Finding the strain along [001] under uniaxial stress that gives Al6As2PN3 (Cm) a chosen minimum direct gap

Using VASP 6.6.1 with r2SCAN+rVV10, we search for the strain along [001] under uniaxial stress at which the minimum direct gap of Al6As2PN3 (Cm) equals 0.650 eV to within 0.004 eV. Before these calculations, the structures were relaxed with a different method, PBEsol. For this question, results are available only for -4.5, -3, -1.5 and 0 %.

We start with −1.5 % and obtain 0.613 eV. We are too low so far, but one point alone does not show the direction. A run at −3 % gives 0.648 eV. This value is close enough to the target, so the search is finished.